# Exercise: the Poisson's ratio of ZnAlSbTe (R3m) as a function of the share of Zn replaced by Mg

Suppose we need ZnAlSbTe (R3m) with a Poisson's ratio of 0.3120, within 0.0020. Which share of Zn replaced by Mg achieves this? Calculations with PBEsol in VASP will tell. Calculations are available only at the following settings: 0, 33.3, 66.7 and 100 %.

A first calculation at 33.3 % returns 0.2940. One run cannot show whether to increase or decrease the setting, and the value is too low. At 66.7 % we obtain 0.3056. Fitting a straight line to the last two results puts the target at roughly 85 %. Running at 100 %, the nearest setting, gives 0.3161. Here the search ends without success. The results for 66.7 % and 100 %, two neighbouring settings, bracket the target of 0.3120, and neither is close enough. We report 100 % as the closest, with 0.3161. A straight line between the two would reach the target at about 87 %.